The question taken up next concerns CdTe (zinc blende): which share of Te replaced by S gives it a density of 5.18 g/cm³, to within 0.05 g/cm³? It is settled by calculations with PBE in VASP 6.6.1. Calculations are available at 0, 25, 50, 75 and 100 % and at no other settings.

The first run, at 25 %, gives 5.36 g/cm³. Too high as it stands, the result leaves open which direction to take, so a second calculation follows at 0 %. It yields 5.50 g/cm³.

A linear estimate from the last two results puts the target near 57 %. The closest setting that can be used is 50 %, where the result is 5.17 g/cm³. Here the result agrees with the target of 5.18 g/cm³ to within the tolerance, and the search closes after three runs.